Stillinger-Weber calculations in LAMMPS are used to find the biaxial strain in the (0001) plane at which the volume per atom of Zn8Se3S5 (P3m1) equals 21.23 Å³ to within 0.05 Å³. Runs are available at -2, -1, 0, +1 and +2 % and at no other settings.

Starting at -1 %, we get a result of 20.74 Å³. The value obtained so far is too low. Since stretching a crystal usually gives it more volume, the next run uses 0 %, which gives 20.96 Å³.

At +1 %, the available setting closest to the linear estimate of +1.2 % from the last two runs, the result is 21.20 Å³. With this result inside the tolerance, we stop after three runs.

The table below lists every run described above, in the order in which it was made.

| strain (%) | volume per atom (Å³) |
|---|---|
| -1 | 20.74 |
| 0 | 20.96 |
| 1 | 21.20 |